Reaching a target band gap in Al3As2P (P3m1) by adjusting the pressure

Using LDA (VWN) in FLEUR, we look for the pressure that brings the band gap of Al3As2P (P3m1) to 1.236 eV, with a tolerance of 0.005 eV. The atomic positions and cell shapes were relaxed in advance, using PBEsol. The available settings are limited to 0, 1, 2, 3 and 4 GPa.

Starting at 0 GPa, the result is 1.285 eV. The value from the first run, made at one end of the range of settings, is too high. The remaining candidates all lie on one side of it. Taking 2 GPa next, we get 1.237 eV. This lies within the tolerance around the target of 1.236 eV, and the search stops after two runs.